The question was at which pressure the lattice parameter a of ZrC (rock salt) reached 4.6455 Å, within 0.0050 Å. We answered it with PBEsol calculations in VASP 6.6.1. Runs were possible only at 0, 4, 8, 12 and 16 GPa.

At 0 GPa, the first run gave 4.6717 Å. The current value was too high. The next step followed from the fact that pressure usually shortens the lattice parameters. We chose 4 GPa. It gave 4.6463 Å. That met the tolerance. The search was over after two runs.